For CsPbF3 (cubic perovskite), the aim was to find the biaxial strain in the (001) plane at which the in-plane stress reaches -1.18 GPa, to within 0.20 GPa. The calculations were made with PBE+D3(BJ) in GPAW. The calculations can only be carried out at -1.5, -0.75, +0.75 and +1.5 %, so the answer is limited to these settings.

The first run, at +0.75 %, gave 0.69 GPa. It is known that more stretching needs more tensile stress. As the value was too high, the next run used -1.5 %, and the result was -1.58 GPa. As the runs at -1.5 % and +0.75 % lie on either side of the target, the next run was at -0.75 %, between them, giving -0.76 GPa. Neither -1.5 % nor -0.75 % gives a result within the tolerance, although these two settings are neighbours and their results lie on either side of -1.18 GPa. Of the two, -1.5 % comes closest with -1.58 GPa. Interpolating linearly between them would put -1.18 GPa at about -1.13 %.